The question addressed here is which of 9 sheets that contain selenium reaches an interlayer binding energy of 0.1587 J/m², allowing a deviation of 0.0080 J/m². Candidates were calculated singly with LDA in Quantum ESPRESSO. Earlier calculations provide the layer spacing for every candidate, as given in the following table.

\begin{tabular}{lrr}
\hline
candidate & form & layer spacing (Å) \\
\hline
MoTeSe & parallel, Se over Te & 7.3983 \\
NbTeSe & turned 180°, Se over a hollow & 6.3378 \\
SnSe2 & parallel, Se over a deeper Se & 5.8069 \\
WSeS & turned 180°, S over W & 6.2256 \\
ZrSeS & turned 180°, S over S & 5.9094 \\
PtSe2 & turned 180°, Se over a deeper Se & 5.2303 \\
MoSe2 & turned 180°, Se over a hollow & 6.4845 \\
NbSe2 & turned 180°, Se over a hollow & 6.0496 \\
PtTeSe & turned 180°, Te over Te & 5.2671 \\
\hline
\end{tabular}

For sheets that contain selenium, earlier results indicate that the interlayer binding energy is mostly lower where the layer spacing is larger. The choice of candidates follows this tendency.

A first calculation on NbTeSe yields 0.3630 J/m². To lower the result, a candidate with a larger layer spacing is needed. MoTeSe, at 7.3983 Å, gives 0.0902 J/m². The value lies below the target. MoSe2, whose layer spacing is smaller at 6.4845 Å, is therefore calculated next and gives 0.1688 J/m². With three runs completed, the search is closed without a result. The wanted crystal is expected to have a layer spacing somewhere between 6.4845 Å and 7.3983 Å, according to the results and the rule followed throughout, and no untried candidate meets this condition. The closest value was 0.1688 J/m², found for MoSe2.